Finding the pressure that gives ZrHf2Se6 (P-31m) the wanted lattice parameter a

I want to find the pressure at which ZrHf2Se6 (P-31m) has a lattice parameter a of 6.4429 Å, to within 0.0100 Å. The runs use PBE+D3(BJ) in VASP. For reference, the settings that can be run are 0, 1.5, 3 and 6 GPa. Values in between cannot be computed directly.

At 6 GPa the result is 6.2432 Å. So far the result is too low. It is known that pressure usually shortens the lattice parameters. That points to 3 GPa as the next setting, and it gives 6.3430 Å. The straight line through the two latest points crosses the target at roughly 0.0 GPa. At 0 GPa, the nearest setting, the value is 6.4450 Å. That is close enough to the target of 6.4429 Å, and the search stops after three runs.